Calculations with GFN1-xTB in tblite were run for SiGe2Sn (Pmm2) to find the pressure giving a lattice parameter a of 4.131 Å, within 0.003 Å. The available settings were 0, 1, 2, 3 and 4 GPa, and no runs were made at other values.

At 4 GPa, the first calculation gave 4.101 Å.

Because pressure usually shortens the lattice parameters, a value that was too low pointed towards 2 GPa. The run at 2 GPa gave 4.132 Å. This was within the tolerance, and the search ended there.